For BeTe (zinc blende), the biaxial strain in the (001) plane is to be found at which the mean nearest-neighbour distance comes to 2.4305 Å ± 0.0010 Å. Each setting is calculated with PBEsol in VASP 6.6.1. The possible settings for a run are limited to 0, +0.75, +1.5 and +2.25 %, so the answer has to be found among these values.

We begin at +2.25 %, which yields 2.4519 Å. Because stretching a crystal usually moves its atoms apart, a result that is too high tells us which side to search next. The protocol takes +0.75 % and obtains 2.4373 Å. A straight line through the last two runs reaches the target at about +0.05 %. The nearest available setting is 0 %, which gives 2.4301 Å. This value satisfies the tolerance, so the protocol stops at this point.